Target: a band gap of 2.04 eV for GaN (wurtzite), within 0.02 eV. The pressure is varied, and each run is calculated with PBEsol in VASP. The available settings are limited to 0, 4, 8 and 16 GPa.

The run at 0 GPa comes first and gives 1.90 eV. With the value of the first run too low at the extreme setting, the search can proceed in one direction only. It continues with 8 GPa, giving 2.16 eV.

Fitting a straight line to the last two runs puts the target near 4.3 GPa. At 4 GPa, the nearest available setting, the result is 2.03 eV. This is within tolerance of the target, 2.04 eV, and the search ends after three runs.

The runs, listed in the order in which they were made:

| pressure (GPa) | band gap (eV) |
|---|---|
| 0 | 1.90 |
| 8 | 2.16 |
| 4 | 2.03 |